## Locating a target effective electron mass among crystals that contain aluminium

Which of the 9 crystals that contain aluminium reaches an effective electron mass of 0.159 mₑ, within 0.020 mₑ? To answer this, r2SCAN+D4 calculations in the unnamed code are run for one candidate at a time.

Each candidate's band gap, known from earlier calculations, appears in the following table.

| candidate | structure | band gap (eV) |
|---|---|---|
| Al4Se3S | P3m1 | 1.641 |
| AlGaO3 | R32 | 5.047 |
| Al4GaAsP4 | R3m | 1.721 |
| Al3GaAs2P2 | P-1 | 0.641 |
| Al2Ga3As4P | R3m | 1.448 |
| Al2GaInO6 | R3 | 4.052 |
| Al2AsP | R3m | 1.719 |
| GaAlAs2 | P-4m2 | 1.503 |
| AlCl3 | C2/m | 5.861 |

The choice draws on earlier results for crystals that contain aluminium: those with a larger band gap mostly show a larger effective electron mass.

A first calculation, for Al2Ga3As4P, yields an effective electron mass of 0.132 mₑ.

This is too low, so a crystal with a larger band gap is next: Al2AsP, with 1.719 eV. It gives 0.320 mₑ.

With the result too high, GaAlAs2 is chosen for its smaller band gap of 1.503 eV. It yields 0.161 mₑ.

This crystal is the one the search was looking for, found after three runs.